We search 9 crystals of space group P3m1 for one whose band gap equals 2.626 eV within 0.080 eV. Each candidate requires a calculation with PBE0@PBE, carried out in GPAW 26.7.0. Structural relaxation was carried out beforehand, with r2SCAN. The mean atomic mass is already known for each candidate and is listed below.

| candidate | mean atomic mass (u) |
|---|---|
| Mg3Cd3Te5Se | 93.9 |
| AlIn2As3 | 80.2 |
| AlB5N6 | 13.8 |
| ZnTe | 96.5 |
| ZnS | 48.7 |
| Zn5HgS6 | 60.0 |
| ZnSe | 72.2 |
| MgCdHgS3 | 72.2 |
| MgZnTeSe | 74.1 |

In earlier results for crystals of space group P3m1, the mean atomic mass and the band gap mostly move in opposite directions: a higher mean atomic mass goes with a smaller band gap. This is used to select the next candidate.

We begin with Mg3Cd3Te5Se, which gives 2.120 eV. Too low. We move to a lower mean atomic mass and take AlIn2As3, whose mean atomic mass is 80.2 u. The result is 1.503 eV. The calculation for AlIn2As3 does not follow the rule of thumb, since it moved away from the target. The mean atomic mass alone is therefore not decisive, and the search continues. Since the value lies below the target, Zn5HgS6 follows, with its lower mean atomic mass of 60.0 u. It yields 2.652 eV. This agrees with the target of 2.626 eV within the tolerance, which identifies the crystal sought after three runs.